Setting the volume per atom of Co3NiSi8 (Cmmm) by adjusting the biaxial strain in the (010) plane

The question here is at which biaxial strain in the (010) plane the volume per atom of Co3NiSi8 (Cmmm) reaches 13.11 Å³, to within 0.02 Å³. We answer it with PBE calculations in VASP 6.6.1. The set of possible runs is fixed: -1, 0, +1 and +2 %.

A first calculation at +1 % yields 12.99 Å³.

The value so far is too low. Since stretching a crystal usually gives it more volume, the next run moves to +2 %, which gives 13.11 Å³. This meets the target of 13.11 Å³ within the tolerance, so no further runs are needed.